Finding the biaxial strain in the (100) plane at which Si2Ge3C7 (Cm) has the wanted volume per atom

We want to find the biaxial strain in the (100) plane at which the volume per atom of Si2Ge3C7 (Cm) comes to 11.71 Å³, to within 0.04 Å³, using PBE calculations in VASP. We can run the calculation at -1.2, 0, +1.2 and +2.4 %, but not at settings between these values.

Our first calculation was done at 0 %. It gives 11.12 Å³.

Our current value was too low. Physics helps here: stretching a crystal usually gives it more volume. That fixes the side of the next setting, +2.4 %, and the run there gave 11.69 Å³.

This result is inside the tolerance, so the search is complete.